### Finding a crystal with a given Young's modulus among crystals of four elements

The task was to identify, among 10 crystals of four elements, a crystal with a Young's modulus of 163.7 GPa ± 8.0 GPa. I calculated candidates one by one using LDA in SIESTA. For each candidate, the formation energy from earlier calculations is as follows.

| candidate | structure | formation energy (eV/atom) |
|---|---|---|
| BaSnSO6 | F-43m | -1.699 |
| SnPb2TeSe2 | I4/mmm | -0.481 |
| LiAlPtSn | F-43m | -0.546 |
| KBa2BrO6 | Fm-3m | -1.852 |
| Mg2ZnCdO4 | R-3m | -2.432 |
| Ba2LiBrO6 | Fm-3m | -1.931 |
| SiPbBiSb | R3m | 0.243 |
| LiAl2AgTe4 | I-4 | -0.471 |
| AlSnS2F | P4/mmm | -1.592 |
| MgSnSeS | R3m | -0.990 |

For crystals of four elements, earlier results show that a higher formation energy mostly goes with a lower Young's modulus, and I choose the next candidate on that basis.

I started with LiAlPtSn and obtained 58.2 GPa. To bring the value up, I picked BaSnSO6, with a lower formation energy (-1.699 eV/atom), and got 241.3 GPa. A straight line through the last two results puts the target at a formation energy of about -1.210 eV/atom. Of the remaining candidates, MgSnSeS comes nearest (-0.990 eV/atom), and it gave 87.6 GPa. From a straight line through the last two results, the target lies at a formation energy of about -1.341 eV/atom. The run for AlSnS2F, the nearest remaining candidate at -1.592 eV/atom, gave 158.8 GPa. With this result inside the tolerance, I have found the crystal, after four runs.